Question: which of 8 crystals of three elements has a minimum direct gap of 6.0 eV, within 0.1 eV? We calculate the minimum direct gap with PBEsol in VASP, one candidate at a time. The table lists the mean nearest-neighbour distance of every candidate, taken from earlier calculations.

```
candidate,structure,mean nearest-neighbour distance (Å)
Li6AsN,P-6m2,2.194
GaAlAs2,I-42d,2.456
Ga5As2P3,I-4m2,2.381
Ga4SnSe7,Pc,2.428
Ge2SiN4,I-42d,1.773
TiGeO4,F-43m,1.748
Zr3Ge3N8,R-3m,2.042
NaBH4,P4_2/nmc,1.427
```

The choice is guided by earlier results for crystals of three elements, in which a larger mean nearest-neighbour distance mostly meant a smaller minimum direct gap.

We start with Zr3Ge3N8, which gives 1.5 eV. Too low. So next a crystal with a smaller mean nearest-neighbour distance: NaBH4, whose mean nearest-neighbour distance is 1.427 Å. It gives 6.1 eV. That matches the target of 6.0 eV, so this crystal is the one, found after two runs.